To find out at which biaxial strain in the (001) plane the in-plane stress of MgF2 (rutile) equals -3.03 GPa within 0.30 GPa, a series of PBE runs was made in Quantum ESPRESSO 7.5. Keep in mind that results exist only at -1.6, -0.8, +0.8 and +1.6 %.

A first calculation at -0.8 % comes out at -1.40 GPa.

The value so far is too high. Since more stretching needs more tensile stress, the next setting to try is -1.6 %, which gives -2.88 GPa. That result is within the tolerance, which ends the search.